Finding the biaxial strain in the (010) plane that gives WMo3N4 (P2/m) a target volume per atom

We search for the biaxial strain in the (010) plane that brings the volume per atom of WMo3N4 (P2/m) to 9.67 Å³ within 0.02 Å³, using PBEsol in the unnamed code. Runs are available at -1.2, 0, +1.2 and +2.4 % and at no other setting.

At 0 %, the first calculation yields 9.82 Å³.

It is known that stretching a crystal usually gives it more volume. As the present result is too high, the search continues with −1.2 % and finds 9.67 Å³. The value is close enough to the target, so the search concludes after two runs.